Target: an ionisation energy of 4.409 eV, within 0.100 eV. Candidates: 16 films with (010) faces that contain sulfur. Method: PBEsol in GPAW, one candidate per run.

Earlier calculations give the mean nearest-neighbour distance of each candidate:

| candidate | crystal structure | film | mean nearest-neighbour distance (Å) |
|---|---|---|---|
| LiGaS2(010) | Pna2_1 | 7.9 Å | 2.2706 |
| BaS2(010) | C2/c | 7.0 Å | 2.4202 |
| Na2SO4(010) | Fddd | 9.8 Å | 1.7286 |
| Bi3SbTe3S3(010) | Cm | 6.3 Å | 2.6477 |
| Li3AuS2(010) | Ibam | 11.2 Å | 2.3816 |
| BaCaSn2S4(010) | – | 12 Å, Ca at the surface | 2.6482 |
| Li2LuBiS4(010) | C2/m | 7.7 Å | 2.4659 |
| SnS(010) | Pnma | 4.0 Å | 2.5512 |
| AlAgSeS(010) | Cc | 8.2 Å | 2.3478 |
| CuBiS2(010) | Pnma | 9.7 Å | 2.3155 |
| Rb2S(010) | Pnma | 5.0 Å | 3.1235 |
| InCuSeS(010) | Cc | 11.9 Å | 2.3380 |
| AlGa2InS6(010) | Cm | 5.5 Å | 2.2713 |
| Ge3TeSeS(010) | Cm | 4.0 Å | 2.5313 |
| Ge5Te4S(010) | Cm | 6.1 Å | 2.5950 |
| AgBi2S3Cl(010) | P2_1/m | 4.0 Å | 2.4667 |

Among films with (010) faces that contain sulfur, a larger mean nearest-neighbour distance has mostly gone with a lower ionisation energy in earlier results. The search uses this as a guide.

The first candidate is Ge5Te4S(010). Its ionisation energy comes out as 4.769 eV. This is too high, so the next candidate has a larger mean nearest-neighbour distance: Bi3SbTe3S3(010), with 2.6477 Å. It gives 5.042 eV. Bi3SbTe3S3(010) moved the value away from the target. The mean nearest-neighbour distance is therefore not the only factor, and the search continues. Since the value is above the target, the search moves to a larger mean nearest-neighbour distance. BaCaSn2S4(010), at 2.6482 Å, yields 4.375 eV. With this result inside the tolerance, the crystal is identified and the search is complete after three runs.